# Which of the crystals that contain niobium has the wanted formation energy?

This example searches 12 crystals that contain niobium for a formation energy of -0.69 eV/atom, within 0.10 eV/atom. Using GPAW 26.7.0 with PBE, we calculate the candidates one by one. The table below lists the mean nearest-neighbour distance of each candidate, taken from earlier calculations.

| candidate | mean nearest-neighbour distance (Å) |
|---|---|
| NbN (WC type) | 2.2307 |
| NbTeO (Cmmm) | 2.3144 |
| NbVO4 (Imm2) | 1.8768 |
| NbCrSiC (P4/mmm) | 2.2903 |
| TaNbMnCr3 (R3m) | 2.5734 |
| CaNb2O6 (Fm-3m) | 2.0667 |
| TiNbO4 (P-4m2) | 1.9605 |
| Na2TaNbO6 (P4/mmm) | 2.1465 |
| Nb6SnPb (Pm-3) | 2.7027 |
| TaNbAsP (Imm2) | 2.5637 |
| Nb2BP (P6_3/mmc) | 2.3591 |
| NbWSi2Ge2 (Amm2) | 2.6930 |

Among crystals that contain niobium, earlier results show a general pattern: where the mean nearest-neighbour distance is larger, the formation energy is mostly higher as well. This helps guide the search.

The search starts with CaNb2O6, which gives -2.77 eV/atom. That is too low, so the next candidate should have a larger mean nearest-neighbour distance: TaNbAsP, at 2.5637 Å. It gives -0.80 eV/atom. A straight line through the last two results puts the target at a mean nearest-neighbour distance of about 2.5915 Å. Of the remaining candidates, TaNbMnCr3 comes nearest, with 2.5734 Å, and gives -0.11 eV/atom. After three runs, it is worth taking stock. The rule behind the search, together with the values computed so far, places the wanted mean nearest-neighbour distance between 2.5637 Å and 2.5734 Å. None of the candidates left to try has a value in that interval, so the search stops at this point. Of the crystals computed, TaNbAsP came closest, at -0.80 eV/atom.